We sought the biaxial strain in the (100) plane at which the in-plane stress of MgCoO2 (Pmmm) reaches -8.743 GPa, within 0.800 GPa, using LDA calculations in VASP 6.6.1. Runs can be carried out only at -2, -1, +1 and +2 %, with no intermediate settings.

Starting at +1 %, we obtain 3.915 GPa. So far the value is too high. It is known that more stretching needs more tensile stress, and the search therefore continues with -1 %, for which we obtain -4.061 GPa.

According to a linear estimate from the last two runs, the target is reached at about -2.2 %. At -2 %, the closest available setting, we find -8.265 GPa. This value is within the tolerance, so the search ends after three runs.